## ZnSnO3 (R32): search over pressure for a target lattice parameter a

Question for this entry: at which pressure does the lattice parameter a of ZnSnO3 (R32) come to 5.2688 Å (within 0.0030 Å)? I answer it with MACE-MPA-0 runs in MACE 0.3.16. The settings open to me are 0, 2.5, 5 and 7.5 GPa, and nothing else.

Starting at 0 GPa, I get 5.3344 Å. The current value is too high, and pressure usually shortens the lattice parameters. That points me to 5 GPa, which came out at 5.2884 Å.

By a straight line through the last two results, the target lies at about 7.1 GPa. I ran the nearest setting, 7.5 GPa, and got 5.2685 Å. This is within tolerance, so the search ends after three runs.